Searching crystals of space group Cc for a given band gap

Using PBE calculations in CP2K 2026.2, one crystal at a time, we look among 11 crystals of space group Cc for a band gap of 2.44 eV, within 0.09 eV.

The volume per atom of every candidate is already known from earlier calculations, and the values are collected in the following table.

```
candidate  volume per atom (Å³)
AlCuSeS                  20.492
YAlGaN3                  13.160
BiPO5                    14.685
HfAu2S3                  27.707
AlGa2Sb3                 30.324
Zn4SnS6                  22.572
TiGeN2O                  15.911
AsPO5                    15.110
AlGaInAs3                25.672
ScBS2O                   15.049
SbPO5                    17.013
```

Earlier results for crystals of space group Cc show that volume per atom and band gap mostly move in opposite directions, so that a larger volume per atom tends to go with a smaller value of band gap. We use this to guide the choice among the candidates. First we calculate AlGaInAs3 and obtain a band gap of 0.33 eV. This is too low, so we turn to a crystal with a smaller volume per atom: YAlGaN3, whose volume per atom is 13.160 Å³. It gives 2.48 eV. With this result the search ends, since the crystal matches the target of 2.44 eV.